Search over pressure for a chosen volume per atom of TaNbO5 (Pm)

At which pressure does the volume per atom of TaNbO5 (Pm) come to 13.414 Å³, within 0.070 Å³? The search answers this with PBEsol calculations in VASP. Calculations are available only at 0, 2.5, 5 and 10 GPa.

The search starts at 0 GPa. The result is 13.770 Å³.

A result that is too high calls for a change of setting. The change is chosen because pressure lowers the volume per atom. 5 GPa is taken next. It yields 13.441 Å³.

The tolerance is met. The search took two runs in total.